For LiScF4 (R-3m), we look for the pressure that gives a minimum direct gap of 6.575 eV within 0.004 eV. The minimum direct gap is calculated with r2SCAN+rVV10, using VASP 6.6.1. Before these calculations, the structures had been relaxed with PBE, which is a different method. Only the following settings can be used in a run: 0, 1.5, 3 and 6 GPa.

The first run, at 0 GPa, gives 6.585 eV.

The result of the first run, made at the edge of the range of settings, was above the target. This leaves settings on one side only. Of these, 3 GPa is run next, with the result 6.542 eV.

The results at 0 GPa and 3 GPa enclose the target. A run at 1.5 GPa, between them, gives 6.563 eV.

The target of 6.575 eV lies between the results of 0 GPa and 1.5 GPa. These two settings are neighbours, so there is nothing left to try between them, and neither result is within the tolerance. The closer result belongs to 0 GPa, at 6.585 eV. By linear interpolation, the target would be reached at about 0.7 GPa.